At what strain along [1-100] under uniaxial stress does SrZn2Sb2 (P-3m1) reach a mean nearest-neighbour distance of 2.817 Å, to within 0.001 Å? I run PBEsol calculations in VASP to answer that. Keep in mind that the setup allows -1.2, 0, +1.2 and +2.4 % and nothing else.

I start at 0 % and get 2.810 Å. So far the value comes out too low. I choose +1.2 % next because stretching a crystal usually moves its atoms apart, and it gives 2.813 Å. A straight line through the last two results points to about +2.8 %. I run +2.4 %, the closest setting available, and it gives 2.817 Å. This meets the target 2.817 Å within the tolerance, so no further runs are needed.

For reference, this table collects every run from the text above, in the order in which I ran them.

```
strain (%),mean nearest-neighbour distance (Å)
0,2.810
1.2,2.813
2.4,2.817
```